Aim: among 13 crystals that contain strontium, find one with a longitudinal speed of sound of 5.22 km/s, within 0.10 km/s. Candidates are calculated one by one with r2SCAN+rVV10 in the unnamed plane-wave code. The table lists the volume per atom for each candidate, taken from earlier calculations.

\begin{tabular}{lr}
\hline
candidate & volume per atom (Å³) \\
\hline
SrBiSbO6 (P312) & 15.06 \\
SrBi2O6 (P-31m) & 15.78 \\
Ba3SrSi8 (R32) & 24.69 \\
SrHfAl2O6 (P4/mmm) & 9.89 \\
SrSeO3 (P2\_1/m) & 14.98 \\
SrO2 (I4/mmm) & 13.71 \\
Sr2CuTeO6 (I4/m) & 12.41 \\
Sr2HfGeO6 (Fm-3m) & 12.22 \\
BaSr3Si8 (R32) & 23.64 \\
Sr2SiN2Cl2 (C2/m) & 22.38 \\
SrSb2O6 (P-31m) & 14.35 \\
Sr2HfPbO6 (Fm-3m) & 14.36 \\
SrCaZr2O6 (Cmmm) & 13.48 \\
\hline
\end{tabular}

Earlier results for crystals that contain strontium show that those with a larger volume per atom mostly have a lower longitudinal speed of sound. This guides the choice here, though the rule is drawn from crystals that contain strontium only.

The search starts with BaSr3Si8, whose longitudinal speed of sound comes out at 5.56 km/s.

That is too high, so next comes a crystal with a larger volume per atom: Ba3SrSi8, at 24.69 Å³. It gives 5.27 km/s.

The crystal matches the target of 5.22 km/s, so no further crystals need checking.